Searching over the strain along [1-100] under uniaxial stress for a chosen volume per atom of NaLuS2 (R-3m)

The question is at which strain along [1-100] under uniaxial stress the volume per atom of NaLuS2 (R-3m) reaches 21.24 Å³, within 0.03 Å³. I answered it with calculations using PET-MAD-S 1.6+D3(BJ) in UPET 0.3.1. Keep in mind that calculations could only be done for 0, +1.5, +3 and +4.5 %.

I began at 0 % and got 21.05 Å³.
Given that stretching a crystal usually gives it more volume and that the result is too low, +3 % is next. That run returned 21.40 Å³.
A straight line through the last two runs reaches the target at about +1.6 %. The nearest available setting is +1.5 %, which gives 21.23 Å³.
That matches 21.24 Å³ within tolerance, so the search is done.